Which of these 11 crystals of four elements has a shear modulus of 18 GPa, within 4 GPa? I answered this with PET-OMat-S calculations in UPET 0.3.1, one candidate after another.

For reference, here is the volume per atom of every candidate from earlier calculations.

\begin{tabular}{lrr}
\hline
candidate & structure & volume per atom (Å³) \\
\hline
Ga2In2Bi3As & Pmm2 & 34.239 \\
NiPdPt4Si3 & Pm & 14.200 \\
ZrTi2CoSi4 & Pm & 15.304 \\
CdSnSeS & R-3m & 24.408 \\
CoNi2RuSi8 & P4/mmm & 13.653 \\
MnCoNi3Pt3 & P-4m2 & 13.095 \\
Zr2Ti2VN5 & Imm2 & 10.592 \\
Ti2VC2N & I4mm & 9.617 \\
Fe2Co3Ni2Pt & R3m & 11.671 \\
Al3GaIn4As8 & I-4m2 & 26.443 \\
Mg4ZnTe3S2 & R3m & 28.694 \\
\hline
\end{tabular}

Earlier results for crystals of four elements show that those with a larger volume per atom mostly have a lower shear modulus. I use this to guide the choice. For Al3GaIn4As8, the first candidate, I get 31 GPa. To bring the value down I go to a larger volume per atom: Mg4ZnTe3S2 at 28.694 Å³ gives 16 GPa. I stopped here, since this crystal fits the target of 18 GPa.